### A target density among crystals that contain platinum

Among 12 crystals that contain platinum, we look for one with a density of 12.790 g/cm³, to within 0.400 g/cm³. Candidates are calculated one after another with PBE in VASP.

Known in advance for every candidate: the mean atomic mass.

```
candidate      structure  mean atomic mass (u)
Fe2NiCuPt4        P4/mmm                   127
PtGe         zinc blende                   134
CoCuPt          P6_3/mmc                   106
Pt2Ge               Pnma                   154
MgPt2        cubic Laves                   138
Ta4Al8Cu3Pt         Immm                    83
GaPt3         Cu3Au type                   164
In2Pt10CS           Pmmm                   159
Zr3PtS8             R-3m                    60
SrMgPt6O8           Pm-3                    88
NiPt2Rh             P3m1                   138
ZrTi2PtSi4            Pm                    62
```

Within crystals that contain platinum, earlier results show that candidates with a higher mean atomic mass mostly have a higher density. The next candidate is chosen accordingly. The search begins with PtGe, which gives 9.974 g/cm³. To raise the result, Pt2Ge is taken next, with a higher mean atomic mass of 154 u. It gives 16.025 g/cm³. The last result is too high, so the next candidate has a lower mean atomic mass: MgPt2, with 138 u. It gives 13.049 g/cm³. This crystal meets the target 12.790 g/cm³ within the tolerance, so it is the one sought. The search ends after three runs.